I used PBEsol in Quantum ESPRESSO 7.5 to find which of 14 crystals that contain bismuth reaches a formation energy of -0.48 eV/atom. The tolerance was 0.10 eV/atom, and each run covered one candidate.

From earlier calculations we have the volume per atom for each candidate:

```
candidate,volume per atom (Å³)
Sr2NbBiO6 (P4/mmm),15.0
AgBiTeCl2 (Cmcm),27.7
SrCd2Bi2 (P-3m1),31.6
Mg2CdBi2 (P-3m1),28.2
Sr2TaBiO6 (R-3),14.6
TaNb3Bi4 (Pmm2),22.5
CaTlBi (half-Heusler),33.7
WMoBiP3 (Cm),16.6
ScPb2BiO6 (P4/mmm),14.2
CsNb2BiO7 (P4/mmm),15.4
CsRbBi2F8 (P2/m),18.9
K3Bi2SbO9 (P4/mmm),14.3
Ca2NbBiO6 (Pmm2),16.4
KHf2BiO6 (P4/mmm),13.6
```

I went by a trend seen in earlier results for crystals that contain bismuth. Those with a larger volume per atom mostly have a higher formation energy. The search began with CsRbBi2F8. That gives -2.60 eV/atom. The value is too low. Next came SrCd2Bi2, with a larger volume per atom of 31.6 Å³. That gives -0.38 eV/atom. The answer is SrCd2Bi2, at -0.38 eV/atom.